Finding the right pressure for a chosen lattice parameter c in Si3GeSn2 (I-4m2)

At which pressure does the lattice parameter c of Si3GeSn2 (I-4m2) reach 17.6693 Å, within 0.0100 Å? Calculations with PBE in GPAW can answer this. Runs were possible at a fixed set of settings only. These were 0, 1, 2 and 3 GPa.

A first calculation at 0 GPa gives 17.7661 Å. The search tries 2 GPa next and gets 17.5902 Å. The reason for this choice is simple. The value was too high, and pressure usually shortens the lattice parameters.

A linear estimate puts the target at roughly 1.1 GPa. We try 1 GPa, the nearest setting, and get 17.6748 Å. The target is reached, and the search ends after three runs.